The target is a maximum zone-centre phonon frequency without LO shift of 272.4 cm⁻¹, within 30.0 cm⁻¹, among 11 crystals that contain germanium. The maximum zone-centre phonon frequency without LO shift is obtained for one candidate at a time from WC calculations in SIESTA. Earlier calculations provide the volume per atom for each candidate, as given in the following table.

```
candidate	structure	volume per atom (Å³)
BaGeF6	R-3m	13.838
GeSnS2	R-3m	21.811
Cd2GePbAs4	I-4	27.717
Ge4TeSe2S	Pmm2	23.282
SiGe	Pmma	21.686
Ge3N4	P6_3/m	12.656
GePb2C	R3m	25.587
NiRuGe2	P4/mmm	13.251
Hf2SiGeO8	I-4	9.981
SiGeO4	Cmmm	8.773
ZnGeO2	Pmc2_1	14.665
```

For crystals that contain germanium, earlier results indicate that the maximum zone-centre phonon frequency without LO shift is mostly lower where the volume per atom is larger. The choice of the next candidate follows this.

1. The first candidate is BaGeF6, whose maximum zone-centre phonon frequency without LO shift comes out as 582.2 cm⁻¹.
2. As the value exceeds the target, the next candidate is chosen with a larger volume per atom. This is SiGe (21.686 Å³), which yields 486.0 cm⁻¹.
3. Since the value is too high, a candidate with a larger volume per atom follows, namely Cd2GePbAs4 with 27.717 Å³. The calculation gives 252.7 cm⁻¹.

The result matches the target of 272.4 cm⁻¹, so this is the crystal that was looked for.